Using VASP 6.6.1 with PBEsol, we determine the pressure at which the density of CaS (rock salt) comes to 2.76 g/cm³, allowing a tolerance of 0.01 g/cm³. Runs are limited to 0, 1, 2, 3 and 4 GPa, and no intermediate settings are available.

The first run, at 0 GPa, gives 2.67 g/cm³. Physically, pressure raises the density. As the value so far is too low, the next run was made with 2 GPa, which yields 2.76 g/cm³. The result is within the tolerance of the target value, so no further runs are needed.